The target is a minimum direct gap of 2.6 eV ± 0.1 eV for CaSb2O6 (P-31m). The required biaxial strain in the (0001) plane is found from rev-vdW-DF2 runs in CP2K. Calculations are available only at -4.5, -3, -1.5 and 0 %.

We begin at 0 % and obtain 2.2 eV.

The first run, at an extreme setting, gave a value too low, so only settings on one side remain. −1.5 % is next and gives 2.6 eV. This is within tolerance of the target, and no further runs are needed.